I looked for a crystal with a surface energy of 1.68 J/m², within 0.06 J/m², among 14 films with (0001) faces, working through them one at a time with CHGNet 0.3.0 in the chgnet package. Each candidate's mean nearest-neighbour distance was already available from earlier calculations, and the table below lists them.

| candidate | crystal structure | film | mean nearest-neighbour distance (Å) |
|---|---|---|---|
| Ir(0001) | hcp | 20.0 Å | 2.694 |
| Ni(0001) | hcp | 12.1 Å | 2.468 |
| NbGe2(0001) | P6_222 | 4.5 Å | 2.664 |
| Ti2O3(0001) | R-3c | 6.9 Å | 1.923 |
| WSn2(0001) | P6_222 | 7.5 Å | 2.777 |
| Cu(0001) | P6_3/mmc | 10.3 Å | 2.532 |
| Ti(0001) | hcp | 6.9 Å | 2.768 |
| Fe2O3(0001) | R-3c | 8.8 Å | 1.940 |
| Fe3Co2(0001) | R-3m | 8.2 Å | 2.374 |
| Cs(0001) | hcp | 13.2 Å | 5.503 |
| Al(0001) | P6_3/mmc | 16.2 Å | 2.838 |
| Mn3Ir(0001) | P6_3/mmc | 6.0 Å | 2.514 |
| Si3N4(0001) | P6_3/m | 7.3 Å | 1.692 |
| Y2O3(0001) | P-3m1 | 5.8 Å | 2.295 |

For films with (0001) faces, earlier results show the mean nearest-neighbour distance and surface energy mostly move in opposite directions: where the mean nearest-neighbour distance is larger, the surface energy is mostly lower. That guided the choice.

My first choice was Si3N4(0001), and its surface energy turned out to be 2.26 J/m². Since the result was above the target, I moved to Ni(0001), with a larger mean nearest-neighbour distance of 2.468 Å, and got 1.71 J/m². That makes this crystal the one being looked for, and the search stops here.